TiAlCoPt (Pmmm): setting the density of states near the Fermi level by means of the strain along [100] under uniaxial stress

To determine the strain along [100] under uniaxial stress at which TiAlCoPt (Pmmm) attains a density of states near the Fermi level of 0.863 states/eV per atom, within 0.010 states/eV per atom, a series of r2SCAN+rVV10 calculations was carried out in VASP 6.6.1. The crystal structures used in these calculations had previously been relaxed with PBEsol. Calculations are available only at -2, -1, 0, +1 and +2 %, so the search is confined to these settings.

At +2 %, the initial run yields 0.630 states/eV per atom. With the first run placed at one end of the range of settings and its result too low, the remaining candidates all lay on one side, and the following run, at 0 %, gave 0.730 states/eV per atom. From the last two runs, a linear estimate puts the target at roughly -2.7 %. The closest setting that can be used is -2 %, where the value is 0.868 states/eV per atom. That result falls within the tolerance, which brought the search to an end.